### Searching crystals of space group Pmm2 that contain oxygen for a target band gap

This page follows a search among 8 crystals of space group Pmm2 that contain oxygen for a band gap of 2.38 eV, within 0.05 eV. Each candidate gets its own RPBE calculation in SIESTA. The crystal structures used here are relaxed beforehand with PBE.

The table lists the mean atomic mass of each candidate, which is already known.

| candidate | mean atomic mass (u) |
|---|---|
| AlGaCo2Ag2O6 | 44 |
| Zr2HfTiO8 | 45 |
| Zr2HfGeO8 | 47 |
| Ba2TiSnO6 | 54 |
| HfTiPb2O6 | 74 |
| Ba2HfTiO6 | 60 |
| Ta2O5 | 63 |
| Zr2HfSiO8 | 43 |

Among crystals of space group Pmm2 that contain oxygen, a higher mean atomic mass mostly goes with a larger band gap, according to earlier results. This guides which candidate we try.

We start with Zr2HfTiO8, which gives 2.29 eV. This is too low, so we move to a crystal with a higher mean atomic mass: Ba2TiSnO6, with 54 u. It gives 1.67 eV. The result for Ba2TiSnO6 runs against the rule of thumb, so other factors besides the mean atomic mass play a part. Since the value is too low, we try Ta2O5, which has a higher mean atomic mass (63 u). It gives 1.92 eV. Since the value is too low, we try HfTiPb2O6, which has a higher mean atomic mass (74 u). It gives 2.38 eV. This is the crystal we look for, and no further candidates are needed.